Target: a density of 5.32 g/cm³ for GaCuS2 (R-3m), with a tolerance of 0.02 g/cm³. The setting to vary is the biaxial strain in the (0001) plane, and the calculations use r2SCAN in GPAW. We can only run the calculations at -3, -1.5, 0, +1.5 and +3 %.

We start at −3 % and get 5.42 g/cm³. Because stretching a crystal usually lowers its density and the current value is too high, the next setting to try is 0 %. This yields 5.22 g/cm³.

A linear estimate based on the last two runs gives −1.5 %. Next is −1.5 %, the closest available setting, with a result of 5.32 g/cm³. That is within the tolerance, and the search ends after three runs.